**SiO2 (P3_221): dependence of the band gap on biaxial strain in the (10-10) plane**

The aim is to find the biaxial strain in the (10-10) plane at which the band gap of SiO2 (P3_221) equals 8.00 eV to within 0.01 eV. Calculations were performed with mBJ in VASP 6.6.1. Prior to these calculations, the crystal structures were relaxed with PBE. Calculations are available only at -1.2, 0, +1.2 and +2.4 %.

The search starts at 0 %, with a result of 8.10 eV.

The result lies above the target. A second run at +2.4 %, needed to establish the direction, gives 8.00 eV. With this result inside the tolerance, the search is complete. It required two runs.